This search varies the strain along [0001] under uniaxial stress for AlBAsN (R3m). The target is a volume per atom of 12.39 Å³, give or take 0.01 Å³. The calculations use PBE+rVV10L in VASP. We can run at -3, -2, -1 and 0 %. No other settings are possible.

The first run, at 0 %, gives 12.57 Å³. So far the result is too high. Since stretching a crystal usually gives it more volume, the next run uses −1 %. The result is 12.48 Å³.

A linear estimate from the last two runs points to about −2.0 %. We run at −2 %, the closest setting available. The result is 12.39 Å³. This is close enough to the target of 12.39 Å³. The search is complete.